The task is to find the biaxial strain in the (001) plane at which Ca2ZnO3 (Immm) has a minimum direct gap of 2.79 eV, within 0.03 eV. I use PBE in FLEUR for the calculations. Runs are available at 0, +1.2, +2.4 and +3.6 % and at no other setting.

I begin with +1.2 %, which yields 2.71 eV. I am below the target and do not yet know in which direction to go. At 0 % I get 2.85 eV. No setting reaches the target within the tolerance. The neighbouring settings 0 % and +1.2 % give results on either side of 2.79 eV, but neither is close enough. The closest is 0 %, with 2.85 eV. A straight line between the two results reaches 2.79 eV at about +0.5 %.